At which pressure does the density of RuGeSe4 (Cmmm) come to 6.36 g/cm³, within 0.01 g/cm³? This was determined from PET-OMAD-S calculations in UPET 0.3.1. Within this study, runs can be made at 0, 0.5, 1 and 2 GPa and at no other setting.

Starting from 0 GPa, we obtain 6.27 g/cm³. At this stage the result was too low. It is known that pressure raises the density, so 1 GPa was chosen next, giving 6.36 g/cm³. No further settings were tried, as this value falls within the tolerance. The search thus required two runs.